Matching a wanted minimum direct gap within crystals that contain zinc

The question here is which of 14 crystals that contain zinc has a minimum direct gap of 6.272 eV, within 0.200 eV. We calculate the minimum direct gap for one candidate at a time, using HSE06+D3(BJ) in VASP. Structural relaxation was done beforehand with r2SCAN.

The mean atomic mass is known beforehand for all candidates and is given in the following table.

| candidate | mean atomic mass (u) |
|---|---|
| MgZnO2 (R-3m) | 30 |
| ZnCd5Se6 (C2/m) | 92 |
| ZnCdO2 (P3m1) | 52 |
| MgZnSi2O6 (C2/c) | 24 |
| Mg5Zn3Se4S4 (Cm) | 48 |
| ZnHgSe2 (P3m1) | 106 |
| ZnPbO2 (P2_1/m) | 76 |
| ZnSe (zinc blende) | 72 |
| Zn3Hg5Se4S4 (Cm) | 103 |
| Zn4TeSeS2 (P3m1) | 67 |
| NaZnAs (half-Heusler) | 54 |
| ZnHgTeS (P3m1) | 106 |
| ZnHgTeSe (P3m1) | 118 |
| InGaZnO4 (R3m) | 45 |

In crystals that contain zinc, as earlier results show, the minimum direct gap mostly decreases as the mean atomic mass becomes higher. This served as our guide in the search.

We start with Mg5Zn3Se4S4, which gives 3.038 eV.

Since the value is too low, the next choice is MgZnSi2O6, with a lower mean atomic mass of 24 u. Its result is 6.182 eV.

This crystal therefore meets the requirement, which completes the search after two runs.